### Adjusting share of Ni replaced by Pd to reach a target volume per atom in NiPtSi2 (Pm)

For NiPtSi2 (Pm), the share of Ni replaced by Pd is varied until the volume per atom comes to 13.9 Å³ within 0.1 Å³, with each run calculated by PET-OMat-S in UPET 0.3.1. We can run the calculations at 0, 25, 50, 75 and 100 %, and at no other settings.

A first run at 25 % comes out at 14.1 Å³. Next comes 0 %, because the value is too high and one run alone does not tell which way to go. This gives 13.8 Å³. Here the result falls within the tolerance around the target 13.9 Å³, and the search ends.